**Screening of crystals of space group P31m for volume per atom**

Which of 11 crystals of space group P31m has a volume per atom of 24.32 Å³, to within 0.70 Å³? To answer this, the volume per atom is calculated for individual candidates in turn, using r2SCAN in the unnamed code.

The mean atomic mass of each candidate is already known and is listed below.

| candidate | mean atomic mass (u) |
|---|---|
| Si2SnC | 46.7 |
| Be5CdTe6 | 76.9 |
| MgZn3Pb2Se6 | 92.4 |
| Cd3Hg3TeSe2S3 | 110.1 |
| Al5GaN6 | 24.1 |
| Al5InAs6 | 58.3 |
| Zn2CdSn3Se3S3 | 77.7 |
| Al2GaIn3N6 | 46.0 |
| Al5InN6 | 27.8 |
| Al5InP6 | 36.3 |
| Al3In3SbAs3P2 | 69.5 |

Previous results for crystals of space group P31m suggest that a higher mean atomic mass is mostly accompanied by a larger volume per atom. The next candidate is chosen on this basis. Starting with MgZn3Pb2Se6, the calculation yields a volume per atom of 27.96 Å³. With the result too high, a candidate with a lower mean atomic mass is selected, namely Zn2CdSn3Se3S3 at 77.7 u. It yields 29.07 Å³. The result for Zn2CdSn3Se3S3 moved away from the target, contrary to the rule of thumb. This indicates that the mean atomic mass is not the sole factor. The search continues. With the result too high, a candidate with a lower mean atomic mass is selected, namely Al5InAs6 at 58.3 u. It yields 23.70 Å³. This is the crystal that was sought, and the search ends.